## Finding the biaxial strain in the (001) plane at which Cu3Ag (Cu3Au type) reaches a given in-plane stress

The problem is to find the biaxial strain in the (001) plane at which the in-plane stress of Cu3Ag (Cu3Au type) reaches -3.06 GPa, within 0.20 GPa. Calculations with AM05 in SIESTA 5.4.2 are used to answer it. The admissible settings for a run are -2, -1, +1 and +2 %. No other values can be treated.

At +1 %, the initial run gives 1.14 GPa. We know from physics that more stretching needs more tensile stress. With the present value too high, the appropriate next setting is -1 %, and the calculation there gives -1.39 GPa. From a linear estimate based on the last two runs, the target should be reached at about -2.3 %. The run at -2 %, the nearest possible setting, gives -2.99 GPa. This lies within the tolerance of the target, and the search ends here after three runs.

We now collect the runs described above in a single table, keeping the order in which they were made.

```
strain (%),in-plane stress (GPa)
1,1.14
-1,-1.39
-2,-2.99
```